## Which biaxial strain in the (0001) plane gives the target volume per atom for ZnSiN2 (R3m)

I searched for the biaxial strain in the (0001) plane that gave ZnSiN2 (R3m) a volume per atom of 10.49 Å³ within 0.02 Å³, calculating each setting with r2SCAN+D4 in VASP 6.6.1. Runs were possible at -1.5, -0.75, 0, +0.75 and +1.5 % and at no other settings.

The first run, at -1.5 %, gave 10.15 Å³. The result so far was too low, and stretching a crystal usually gives it more volume. That pointed to -0.75 % as the next setting, which gave 10.26 Å³. From a linear estimate based on the last two runs, the target lay at about +0.82 %. I used +0.75 %, the nearest setting available, and got 10.50 Å³. That matched the target of 10.49 Å³ within the tolerance, so I stopped.